The search covers 16 barium-doped crystals, looking for a change in volume per atom of 0.986 % give or take 0.100 %. Each candidate is calculated in turn, with r2SCAN in the unnamed plane-wave code. From earlier calculations, the candidates have the following values of distance to the site's neighbours.

| candidate | crystal structure | defect | mean distance to neighbours (Å) |
|---|---|---|---|
| YP | rock salt | Ba-doped, cell of 32 atoms | 3.01 |
| Y2O3 | Ia-3 | Ba-doped, cell of 40 atoms | 2.58 |
| LaTaO4 | Cmc2_1 | Ba-doped, cell of 24 atoms | 2.81 |
| LiLa2FeO6 | R-3 | Ba-doped, cell of 40 atoms | 2.75 |
| CeCo2Si2 | I4/mmm | Ba-doped, cell of 25 atoms | 3.17 |
| La2O3 | Ia-3 | Ba-doped, cell of 40 atoms | 2.66 |
| SrHfP2 | R-3m | Ba-doped, cell of 28 atoms | 3.08 |
| Cs2SeBr6 | Fm-3m | Ba-doped, cell of 36 atoms | 3.66 |
| K2NbSbO6 | Pmm2 | Ba-doped, cell of 40 atoms | 2.82 |
| TiN | rock salt | Ba-doped, cell of 54 atoms | 2.41 |
| Ac3In | P6_3/mmc | Ba-doped, cell of 24 atoms | 3.85 |
| Sr2TiFeO6 | Fm-3m | Ba-doped, cell of 40 atoms | 2.78 |
| SrGa2Te4 | Cccm | Ba-doped, cell of 28 atoms | 3.59 |
| ZrO2 | P4_2/nmc | Ba-doped, cell of 48 atoms | 2.58 |
| Y2ScGaN4 | R3m | Ba-doped, cell of 32 atoms | 2.60 |
| ThSbTe | P4/nmm | Ba-doped, cell of 24 atoms | 3.44 |

For barium-doped crystals, earlier results link a larger distance to the site's neighbours with a smaller change in volume per atom in most cases. That trend steers the choice of candidate. Starting with Ba-doped La2O3, the result is 1.157 %. Since the value is too high, Ba-doped LiLa2FeO6 is chosen for its larger distance to the site's neighbours of 2.75 Å. Its result is 1.011 %. That result meets the target of 0.986 %, and the search stops after two runs.